To find which of 12 crystals that contain molybdenum reaches a Debye temperature of 482.35 K, to within 10.00 K, the candidates go through PET-OMat-S calculations in UPET one at a time. Earlier calculations give the volume per atom of each candidate, as listed below.

\begin{tabular}{lr}
\hline
candidate & volume per atom (Å³) \\
\hline
Ta3Mo5 (Im-3m) & 16.6 \\
TaW2Mo2C5 (P-6m2) & 10.7 \\
AlMo2N3 (R32) & 9.8 \\
TiTaIrMo (F-43m) & 15.9 \\
Ru3Mo (Cu3Au type) & 14.3 \\
CoRu3Mo3 (R3m) & 14.3 \\
CrRu6Mo (Pmm2) & 13.8 \\
TiMoSi3Ge (Amm2) & 14.3 \\
Co4WMo (P-6m2) & 12.0 \\
TiCuMo (P4/nmm) & 14.7 \\
Nb3AlCuMo3 (Pmm2) & 16.2 \\
TaMo2 (P4/mmm) & 16.5 \\
\hline
\end{tabular}

The search is guided by earlier results for crystals that contain molybdenum, in which a larger volume per atom usually came with a lower Debye temperature.

The first candidate is TiTaIrMo, with a Debye temperature of 371.88 K.

The value is below the target, so the next choice is CrRu6Mo, with a smaller volume per atom of 13.8 Å³, and it gives 481.78 K.

That is close enough to the target to end the search, after two runs, with this crystal.